Which of 15 crystals of space group I4/mmm has a volume per atom of 15.05 Å³, within 0.40 Å³? We calculated the volume per atom for one candidate at a time with HSE06 in the unnamed code. The table lists the known mean atomic mass of every candidate.

```
candidate     mean atomic mass (u)
CoAuSn                       124.9
Ba3Lu2O6                      78.0
V7Ni                          51.9
InNi3                         72.7
Hf4CN3                        96.0
Zr3Sn                         98.1
Mn2Al                         45.6
BaO2                          56.4
Sr2ZnCu2S2O2                  51.5
Ag3Au                        130.1
Au8Sn                        188.3
HgSn2Te2Se                   128.7
TaVGe                        101.5
As2SeO2                       52.2
InCuAg2                       98.5
```

Earlier results for crystals of space group I4/mmm suggest that the volume per atom is mostly larger where the mean atomic mass is higher, and the search uses this as a guide.

Starting with V7Ni, we obtain 12.63 Å³.

That is too low, so next is a crystal with a higher mean atomic mass: Ba3Lu2O6, at 78.0 u. It gives 18.03 Å³.

Linearly, the target should lie at a mean atomic mass of about 63.6 u. The nearest remaining crystal is BaO2 (56.4 u), which gives 16.55 Å³.

That is too high, so next is a crystal with a lower mean atomic mass: As2SeO2, at 52.2 u. It gives 13.95 Å³.

No crystal was found. On the evidence gathered and the rule steering the search, the mean atomic mass ought to lie between 52.2 u and 56.4 u, and no untried candidate has a mean atomic mass in that range. The best result was As2SeO2's, at 13.95 Å³.